Among 15 crystals that contain titanium, one with a formation energy of -2.6633 eV/atom, within 0.1000 eV/atom, was sought. Each candidate was calculated in turn with PBEsol in VASP 6.6.1.

The table below lists the volume per atom of each candidate, taken from earlier calculations.

```
candidate,volume per atom (Å³)
TiBO3 (R-3c),9.2
HfTiTa2Si4 (Pmmm),15.5
Ti4CuAg (P4/mmm),15.7
TiTa8AlC6 (P-6m2),12.8
Ti7CoCu8 (Pmm2),13.4
Hf2Ti3N5 (Immm),10.2
Ti2NbVSi4 (Pmm2),14.2
Mg4HfTiSe8 (P222_1),23.8
TiNb (P3m1),17.3
Ba2CaTi3O9 (Cmm2),12.4
Ti4C3N (Pm-3m),9.7
TiNiSiGe (Pmn2_1),13.4
TiW2CN2 (Amm2),10.0
Ti2TaRuSi4 (Pmmm),14.2
TiTaNbN3 (Amm2),10.3
```

Among crystals that contain titanium, earlier results had shown that the formation energy was mostly higher where the volume per atom was larger. The candidates were picked with this in mind. The search began with Ti7CoCu8, which gave -0.1139 eV/atom. This was too high, so a crystal with a smaller volume per atom came next: TiBO3, whose volume per atom was 9.2 Å³. It gave -2.6831 eV/atom. This crystal met the target within the tolerance, so the search ended here.